## Crystals of space group R3m with a specified effective hole mass

The task is to find, among 12 crystals of space group R3m, one with an effective hole mass within 0.020 mₑ of 0.719 mₑ. Each candidate requires a separate PBEsol calculation in Quantum ESPRESSO 7.5.

Values of band gap for the candidates, from earlier calculations:

```
candidate   band gap (eV)
MnCdTeSe              0.3
CuSbSeO               0.3
Al6GaN7               2.8
AlGaB2N4              2.6
ZnCd4Te5              0.6
ZnGaTlO4              0.4
Zr2AuRhSn2            0.9
Si7GeC8               1.4
HfSi3C4               1.2
Al3InAs2P2            1.3
NbAg3Te3S             0.9
Tl3BiSe3              0.6
```

The choice is guided by earlier results for crystals of space group R3m, in which a larger band gap was mostly accompanied by a larger effective hole mass.

Calculation begins with ZnCd4Te5, which gives 0.145 mₑ. Since the value lies below the target, Al6GaN7 is chosen for its larger band gap of 2.8 eV. It yields 0.726 mₑ. The tolerance is met, and this crystal is the one looked for. The search took two runs.